# Selection from films with (010) faces by maximum atomic spin moment

Which of 13 films with (010) faces has a maximum atomic spin moment of 7.126 μB, within 0.100 μB? The maximum atomic spin moment is calculated with PBE in the unnamed code, one candidate at a time.

Values of mean nearest-neighbour distance for all candidates are available from previous calculations:

```
candidate         crystal structure                     film  mean nearest-neighbour distance (Å)
Mg3Zn4Cu2O9(010)                  –  15 Å, Cu at the surface                                 1.95
TiAl2CoPt2(010)                Amm2                    5.8 Å                                 2.49
Fe3Se4(010)                    C2/m                    6.8 Å                                 2.31
NaLaNi2O4(010)                 Amm2                    9.1 Å                                 1.96
Fe2CoNi(010)                     Cm                    7.5 Å                                 2.40
Fe3Ni2(010)                    Fmmm                    5.7 Å                                 2.43
Fe6CoPd(010)                      –   8 Å, Pd at the surface                                 2.43
MnFe6Co(010)                      –   8 Å, Mn at the surface                                 2.43
La2NiSnO6(010)               P2_1/c                   11.6 Å                                 2.12
TiVO4(010)                     Cmmm                    9.9 Å                                 1.89
Na2CoRuO4(010)                 C2/m                    7.6 Å                                 2.04
GdScSi2(010)                   Amm2                    6.3 Å                                 2.63
FeNi(010)                      Cmmm                   16.1 Å                                 2.49
```

In earlier results for films with (010) faces, the maximum atomic spin moment is mostly larger when the mean nearest-neighbour distance is larger. This relation is used to select the next candidate. For Fe2CoNi(010), the first candidate, the maximum atomic spin moment comes out as 2.903 μB. With the result too low, the search turns to a larger mean nearest-neighbour distance. GdScSi2(010), with 2.63 Å, gives 7.061 μB. The search ends here, since this crystal meets the target within the tolerance.